**Tuning the density of AlSb (zinc blende) through the biaxial strain in the (001) plane**

Using PBEsol in Quantum ESPRESSO, we search for the biaxial strain in the (001) plane that gives AlSb (zinc blende) a density of 4.24 g/cm³, within 0.01 g/cm³. At settings other than 0, +1.5, +3 and +4.5 %, no runs could be done.

The first run, at +3 %, gives 4.12 g/cm³.

Up to this point the value was too low. It is known that stretching a crystal usually lowers its density, so the search moved to +1.5 % and obtained 4.17 g/cm³.

A linear estimate from the last two runs puts the target at about -0.6 %, so the next run is at 0 %, the nearest setting available. It gives 4.24 g/cm³.

This is within the tolerance, so the search ended after three runs.

The following table gives every run from this section in the order of calculation.

| strain (%) | density (g/cm³) |
|---|---|
| 3 | 4.12 |
| 1.5 | 4.17 |
| 0 | 4.24 |